I sought the strain along [0001] under uniaxial stress at which the volume per atom of Zr3O (R-3c) comes to 18.099 Å³ with a tolerance of 0.006 Å³, running PBE calculations in Quantum ESPRESSO at several settings. The available data are limited to the settings 0, +0.5, +1 and +1.5 %.

The first run, at +1.5 %, gives 18.169 Å³. The search has so far produced a value that is too high. As stretching a crystal usually gives it more volume, the setting to try next is +0.5 %. Its result is 18.096 Å³. This meets the target of 18.099 Å³ within the tolerance, which concludes the search.